**Screening crystals of space group P3m1 by maximum zone-centre phonon frequency without LO shift**

Which of 13 crystals of space group P3m1 has a maximum zone-centre phonon frequency without LO shift of 559.6 cm⁻¹, within 9.0 cm⁻¹? The maximum zone-centre phonon frequency without LO shift is calculated with GFN1-xTB in tblite 0.8.0, one candidate at a time. The following table gives the known mean atomic mass of every candidate.

```
candidate	mean atomic mass (u)
Al3BAs2P2	37.94
In6SbP5	80.46
Al4Ga2As5P	54.41
Ga2InP3	57.86
Al2Ga6SbAs7	69.91
HfV5CN5	42.94
SiGe5	65.21
ZrW3Se5S3	94.48
Al2Ga6As7N	63.17
Al3Ga3As5P	57.97
W2Mo2TeS7	75.97
Ga3InAsN3	55.12
In6As5N	89.79
```

The search draws on a trend seen earlier for crystals of space group P3m1: a higher mean atomic mass mostly comes with a lower maximum zone-centre phonon frequency without LO shift.

First, Al2Ga6SbAs7 is calculated. Its maximum zone-centre phonon frequency without LO shift is 336.4 cm⁻¹. Below target, so the search moves to Al3BAs2P2, with a lower mean atomic mass (37.94 u), and obtains 606.6 cm⁻¹. A straight line through the last two results puts the target at a mean atomic mass of about 43.50 u. Of the remaining crystals, HfV5CN5 comes nearest (42.94 u) and gives 562.9 cm⁻¹. With this result the crystal in question is found, after three runs.